The target was a bulk modulus of 77 GPa, within 9 GPa. The candidates were 11 crystals of three elements. I calculated one at a time, with PET-OMAD-S in UPET.

Here is the mean nearest-neighbour distance of each candidate from earlier calculations.

```
candidate          mean nearest-neighbour distance (Å)
La4PSe3 (Pm-3m)                                   3.01
TaSi3C4 (P3m1)                                    1.93
Zr5MoN6 (P-6m2)                                   2.23
Sn3Sb2Te6 (C2/m)                                  3.04
HfWC2 (P4/mmm)                                    2.22
Nb2BAs (P6_3/mmc)                                 2.37
Re3WB8 (Imm2)                                     1.95
ZnAl4Pt (I422)                                    2.60
TaMoN (R3m)                                       2.13
V2AlC (R-3m)                                      2.18
Y2Ge2O7 (C2/m)                                    1.84
```

Earlier results for crystals of three elements show that those with a larger mean nearest-neighbour distance mostly have a lower bulk modulus. I used that to pick the next candidate.

The first run was for TaMoN. It gave a bulk modulus of 292 GPa.

The result was above the target. So I went to a larger mean nearest-neighbour distance and chose Sn3Sb2Te6 (3.04 Å). That gave 38 GPa.

Drawing a straight line through the last two points gives a mean nearest-neighbour distance of roughly 2.90 Å. La4PSe3, at 3.01 Å, is the nearest one left. It gave 75 GPa.

This one fits, so I stopped here.